Finding, among crystals that contain cobalt, a crystal that meets a required longitudinal speed of sound

Among 14 crystals that contain cobalt, we look for one whose longitudinal speed of sound comes to 5.42 km/s within 0.10 km/s, calculating the longitudinal speed of sound with PET-OMat-S in UPET for one candidate after another.

As a starting point, the following table lists the mean nearest-neighbour distance for each candidate, as known from earlier calculations.

```
candidate	mean nearest-neighbour distance (Å)
ZnCo6P4 (P-6m2)	2.27
CoCu3 (P6_3/mmc)	2.53
MnFe2Co (P2/m)	2.44
Co2NiRh (Pmm2)	2.52
CoPb2 (I4/mcm)	2.88
CoNi2Cu (P-6m2)	2.47
FeCoNi4Pt3 (Cm)	2.56
Co3Pb2 (R-3m)	2.58
Co5Ir3 (Cmm2)	2.50
FeCoB2 (Pbcm)	1.97
In2Co3Te2 (R-3m)	2.56
Co2NiAuSn4 (P2/m)	2.59
TiCoRuMo (Pmmm)	2.64
Cr2Co2SiGe (P-3m1)	2.38
```

Earlier results for crystals that contain cobalt show that those with a larger mean nearest-neighbour distance mostly have a lower longitudinal speed of sound. This guides the choice among the candidates. For the first candidate, ZnCo6P4, the longitudinal speed of sound is found to be 6.54 km/s. As the last result is too high, we move to CoNi2Cu, whose mean nearest-neighbour distance is larger at 2.47 Å, and obtain 5.66 km/s. The last two results, read as a straight line, place the target at a mean nearest-neighbour distance of about 2.52 Å. This points to Co2NiRh, the nearest of the remaining candidates at 2.52 Å, which gives 5.35 km/s. With this value inside the tolerance, the crystal in question has been found.